The volume per atom of SrS (rock salt) was to be brought to 26.52 Å³, within 0.02 Å³, by choice of the strain along [001] under uniaxial stress. The runs used PBEsol in Quantum ESPRESSO. Only the settings -1, -0.5, 0, +0.5 and +1 % were available for the runs.

The first run, at 0 %, gave 26.57 Å³. The result up to this point was too high, and stretching a crystal usually gives it more volume. The search therefore went on with -1 %, which gave 26.38 Å³. The target lay between the results at -1 % and 0 %, so the next run was made at -0.5 %, between the two. It gave 26.48 Å³. Neither -0.5 % nor 0 %, adjacent among the available settings, gave a result within the tolerance, although 26.52 Å³ lay between their results. Interpolating linearly between the two suggested about -0.28 %. The better result came from -0.5 %, with 26.48 Å³.